Crystals of three elements screened for a target maximum zone-centre phonon frequency without LO shift

Calculations with HSE06 in the unnamed code are used to identify which of 15 crystals of three elements has a maximum zone-centre phonon frequency without LO shift of 189 cm⁻¹, to within 20 cm⁻¹. They are done one candidate at a time. The table below lists the candidates together with their mean atomic mass, which is already known.

\begin{tabular}{lr}
\hline
candidate & mean atomic mass (u) \\
\hline
Ti2AlMo (P4/mmm) & 55 \\
MgSn2P2 (R-3m) & 65 \\
Fe2PtSn (F-43m) & 106 \\
AlGaS5 (I-4) & 37 \\
Ti2VC3 (P-3m1) & 30 \\
BaCu2O2 (I4\_1/amd) & 59 \\
ZrWO4 (Pc) & 57 \\
MgZrF6 (R-3) & 29 \\
HfW2N (Cmmm) & 140 \\
CdSnS2 (P4/mmm) & 74 \\
CoPd3Si8 (Pm-3m) & 50 \\
In7Au4Sn (P-43m) & 143 \\
Mg5ZnTe6 (P-31m) & 79 \\
NbAl5Pt2 (I4/mmm) & 77 \\
TaVB4 (Pmma) & 46 \\
\hline
\end{tabular}

Among crystals of three elements, a higher mean atomic mass has mostly been found together with a lower maximum zone-centre phonon frequency without LO shift in earlier results. The search makes use of this. The search opens with Ti2VC3. Its maximum zone-centre phonon frequency without LO shift is 734 cm⁻¹. This is too high, so a crystal with a higher mean atomic mass is chosen next: Fe2PtSn, with a mean atomic mass of 106 u. It gives 176 cm⁻¹. With this value the target of 189 cm⁻¹ is met within the tolerance, and this crystal is taken as the one sought.